Biaxial strain in the (100) plane as a control parameter for the volume per atom of LiBiO2 (P4mm)

This section determines which biaxial strain in the (100) plane brings the volume per atom of LiBiO2 (P4mm) to 14.153 Å³ within 0.030 Å³, using PBE+D3(BJ) in VASP. Calculations are available only at 0, +1.5, +3 and +4.5 %.

The search starts at +1.5 %, where the result is 13.940 Å³. It is known that stretching a crystal usually gives it more volume. Given a result that is too low, the search continued with +3 %, which gave 14.097 Å³.

This moved toward the target without reaching it. Continuing in the same direction to +4.5 % gives 14.256 Å³. The neighbouring settings +3 % and +4.5 % give results on either side of 14.153 Å³, both outside the tolerance. No setting in the search satisfies it. The best available is +3 %, with 14.097 Å³, while a linear estimate puts the target at about +3.5 %.